## Which of the crystals that contain ruthenium has the wanted density of states near the Fermi level

Using r2SCAN in VASP 6.6.1, candidates from 14 crystals that contain ruthenium are calculated one after the other until one has a density of states near the Fermi level within 0.040 states/eV per atom of 0.800 states/eV per atom.

From earlier runs, the mean nearest-neighbour distance of each candidate is as follows.

| candidate | mean nearest-neighbour distance (Å) |
|---|---|
| ZrHfRu4Si4 (P4/mmm) | 2.49 |
| La2ScRuO6 (I4/m) | 2.12 |
| RuWGe2 (Heusler) | 2.66 |
| LuRu3C (Pm-3m) | 2.23 |
| PdPt2RuSi4 (Pm) | 2.42 |
| IrRu3 (P-3m1) | 2.64 |
| Ti2CuRu (P4/mmm) | 2.65 |
| Co3RuSi3Ge (R3) | 2.33 |
| Ni3RuSi4 (R3) | 2.36 |
| TiNbRuN3 (P3m1) | 2.09 |
| BaSrRu2O6 (Imm2) | 2.12 |
| V2Ir3Ru3 (R-3m) | 2.68 |
| PdRuSiGe (P2_1) | 2.46 |
| V7Ru (I4/mmm) | 2.55 |

Within crystals that contain ruthenium, earlier results mostly pair a larger mean nearest-neighbour distance with a higher density of states near the Fermi level. The selection follows this.

Starting with PdPt2RuSi4, the result is 0.242 states/eV per atom. The result lies below the target, so the search moves to a larger mean nearest-neighbour distance. V2Ir3Ru3, at 2.68 Å, gives 0.769 states/eV per atom. Found it. This crystal meets the tolerance after two runs.